Which biaxial strain in the (110) plane gives Ba2Pd4As3P (P4mm) a density of 6.987 g/cm³, within 0.009 g/cm³? We address this with PBE calculations in VASP. Calculations are available only at -1, 0, +1 and +2 %.

We start at 0 %. This gives 7.091 g/cm³.

The current result is too high. It is known that stretching a crystal usually lowers its density. This points to +2 %, which yields 6.985 g/cm³. It matches 6.987 g/cm³ within the tolerance. The search ends after two runs.